The density of BaHfGe2Cl (Cc) depends on the strain along [100] under uniaxial stress. We look for the setting that gives 5.947 g/cm³, within 0.009 g/cm³. Each run uses PBE in CP2K. Our data set gives results at -2.4, -1.2, 0, +1.2 and +2.4 % only.

We begin with 0 %. This gives 5.986 g/cm³.

Physics points the way here: stretching a crystal usually lowers its density. With the value too high, we pick +1.2 %. The result is 5.943 g/cm³. We are within the tolerance now, and the search stops after two runs.